The search covers 12 films that contain titanium. For each candidate, LAMMPS 22 Jul 2025 calculates the surface energy with rigid-ion Morse. The target is 0.6 J/m², with a tolerance of 0.1 J/m².

Each candidate has a mean nearest-neighbour distance from earlier calculations. These values are collected in the following table.

```
candidate       crystal structure    film  mean nearest-neighbour distance (Å)
ZrTi3O8(010)                 Cmmm   9.8 Å                                 1.92
Ti3Zn2O8(0001)               R-3m   9.4 Å                                 1.95
TiNiO3(0001)                  R-3   9.2 Å                                 1.84
TiSiO4(010)                  Cmmm   9.6 Å                                 1.81
Li2TiO3(010)                 Immm   3.9 Å                                 1.94
TiO2(110)                  rutile   9.6 Å                                 1.89
Sr2TiSnO6(100)             P4/mbm  11.3 Å                                 2.05
Sr2TiO4(001)               I4/mmm   6.3 Å                                 2.18
Sc2TiSiO7(010)                 Cm  13.1 Å                                 1.75
BaSrTiO4(100)                I4mm   3.9 Å                                 2.12
SrCaTi2O6(100)              I-42m   5.4 Å                                 1.97
MgTiO3(0001)                  R-3  14.0 Å                                 1.87
```

Earlier results cover films that contain titanium. They show that a larger mean nearest-neighbour distance mostly comes with a lower surface energy. The workflow uses this to pick candidates.

1. Candidate one is Sc2TiSiO7(010). It yields 1.5 J/m².
2. The result lies above the target. The search moves to a larger mean nearest-neighbour distance. The next candidate is SrCaTi2O6(100), with 1.97 Å. It yields 1.3 J/m².
3. The target is lower than this result. The next choice is Sr2TiO4(001), whose mean nearest-neighbour distance is larger, at 2.18 Å. It gives 0.7 J/m².

This crystal is the one that was looked for. The search ends here.